The problem is to find the strain along [1-100] under uniaxial stress at which the band gap of In4Se3S (P3m1) reaches 0.78 eV, within 0.01 eV. Calculations with r2SCAN+D4 in VASP 6.6.1 are used to answer it. All structures entered the calculations in the form obtained from an earlier relaxation with PBE+D3(BJ). The search is restricted to the settings at which runs can be performed, namely -1, -0.5, 0, +0.5 and +1 %.

Starting at 0 %, we obtain 0.81 eV. This is too high. With a single run the direction is not yet known, so a second run is made at +1 %. It gives 0.74 eV.

From a linear estimate based on the last two runs, the target should be reached at about +0.43 %. The run at +0.5 %, the nearest possible setting, gives 0.78 eV. The result is within the tolerance, so the target of 0.78 eV is met and no further runs are needed.